Here, 13 crystals that contain sulfur are candidates, and the task is to find one whose Young's modulus is 24 GPa, within 2 GPa. Young's modulus is calculated for each in turn with SevenNet-0 in SevenNet. For the candidates, earlier calculations provide the formation energy listed here.

| candidate | structure | formation energy (eV/atom) |
|---|---|---|
| Pb6SeS5 | P2/m | -0.5467 |
| Mn2TeS | C2/m | -0.2389 |
| Cd7Te4Se2S | Cm | -0.5369 |
| MgZn6CdS8 | P-42m | -0.8535 |
| In2Ag2SeS3 | C2 | -0.4349 |
| Ca3ZnS4 | Pm-3m | -1.6757 |
| GaCdCuS3 | Cm | -0.5692 |
| Cd5S4O | I-4m2 | -0.6851 |
| PtSnSeS3 | Ima2 | -0.3308 |
| Pb7Se3S4 | R-3m | -0.5547 |
| AlGaCdS4 | I-4 | -0.8394 |
| Hg4Se3S | Pm | -0.1863 |
| Ta2SO4 | C2/m | -2.3266 |

Earlier results for crystals that contain sulfur show that those with a higher formation energy mostly have a lower Young's modulus, and this guides the choice.

1. Starting with Mn2TeS, the Young's modulus comes out as 51 GPa.
2. Too high. Next comes Hg4Se3S, whose formation energy is higher at -0.1863 eV/atom, and it gives 25 GPa.

That value lies within the tolerance, and the search among crystals ends here after two runs.